**Search among sheets that contain germanium for a given band gap**

This section searches 11 sheets that contain germanium for one with a band gap of 1.16 eV to within 0.04 eV, calculating the band gap of each candidate in turn with LAK in VASP 6.6.1. Table: mean nearest-neighbour distance of the candidates, from earlier calculations.

| candidate | mean nearest-neighbour distance (Å) |
|---|---|
| Ge2SeS3 | 2.441 |
| GeBiSbTe2Se2 | 2.948 |
| InGe2SbS5 | 2.690 |
| GeBiSbTe4 | 3.071 |
| GeBiSbSe4 | 2.869 |
| GeS2 | 2.247 |
| GeBiSbTe3Se | 3.025 |
| ScGe2SbS5 | 2.677 |
| GeBi2Te4 | 3.073 |
| Sc2Ge2S5 | 2.633 |
| GeSb2Te4 | 3.019 |

Trend for sheets that contain germanium from earlier results: larger mean nearest-neighbour distance, mostly smaller band gap. The search follows this trend.

GeSb2Te4 is taken first. Result: 0.58 eV. This is too low, so a crystal with a smaller mean nearest-neighbour distance is next: Sc2Ge2S5, with a mean nearest-neighbour distance of 2.633 Å. It gives 1.57 eV. A straight line through the last two results puts the target at a mean nearest-neighbour distance of about 2.793 Å. Of the remaining candidates, GeBiSbSe4 comes nearest (2.869 Å). It gives 1.13 eV. With a deviation from 1.16 eV inside the tolerance, this crystal is the one sought.